Which of 9 crystals that contain aluminium has a volume per atom of 27.1 Å³, within 0.5 Å³? To answer this, the volume per atom was calculated for one candidate at a time with TPSS in VASP.

The mean atomic mass is already known for every candidate and is listed below.

```json
[
  {"candidate": "AlN", "structure": "NiAs type", "mean atomic mass (u)": 20.5},
  {"candidate": "MgAl2O4", "structure": "spinel", "mean atomic mass (u)": 20.3},
  {"candidate": "AlAg", "structure": "WC type", "mean atomic mass (u)": 67.4},
  {"candidate": "ScAlGa2O6", "structure": "R3", "mean atomic mass (u)": 30.7},
  {"candidate": "LaAlO3", "structure": "cubic perovskite", "mean atomic mass (u)": 42.8},
  {"candidate": "AlGaIn4As6", "structure": "Cm", "mean atomic mass (u)": 83.8},
  {"candidate": "Al2InBAs4", "structure": "P3m1", "mean atomic mass (u)": 59.9},
  {"candidate": "AlBP2", "structure": "R3m", "mean atomic mass (u)": 24.9},
  {"candidate": "AlIn5N6", "structure": "R3", "mean atomic mass (u)": 57.1}
]
```

The choice of candidates was guided by earlier results for crystals that contain aluminium, in which those with a higher mean atomic mass mostly show a larger volume per atom. Calculation starts with AlIn5N6, which gives 14.9 Å³. Since the value falls short, a candidate with a higher mean atomic mass comes next. That is AlGaIn4As6 (83.8 u), which gives 27.1 Å³. This matches 27.1 Å³ within the tolerance, and the search ends with this crystal.